Which of these 15 crystals of space group I-4 has a volume per atom of 10.42 Å³, within 0.80 Å³? We calculate the volume per atom with PET-MAD-S 1.6 in UPET, one candidate at a time.

Here are the candidates together with their known mean atomic mass.

| candidate | mean atomic mass (u) |
|---|---|
| TiZnCu2Se4 | 69.53 |
| HfSi4GeN8 | 33.97 |
| AlGa4P5 | 46.07 |
| ZrSi4C5 | 26.36 |
| ZnGa2Te4 | 102.18 |
| SiGeO4 | 27.45 |
| CaAlGaSe4 | 64.67 |
| Al2CuAgTe4 | 91.97 |
| SrCaWMoO8 | 44.62 |
| ScInAg2S4 | 62.97 |
| AlGa4As5 | 68.05 |
| In2CuAgS4 | 66.16 |
| MgZn4S5 | 44.61 |
| AlGa4N5 | 37.59 |
| K2HgSiSe4 | 77.84 |

The search is guided by a trend seen in earlier results for crystals of space group I-4, where a higher mean atomic mass mostly goes with a larger volume per atom.

1. The first candidate is ZnGa2Te4, and its volume per atom comes out as 30.65 Å³.
2. That is too high, so we turn to a crystal with a lower mean atomic mass: HfSi4GeN8, with 33.97 u. It gives 10.69 Å³.

This result agrees with 10.42 Å³ within the tolerance, and the search ends with this crystal after two runs.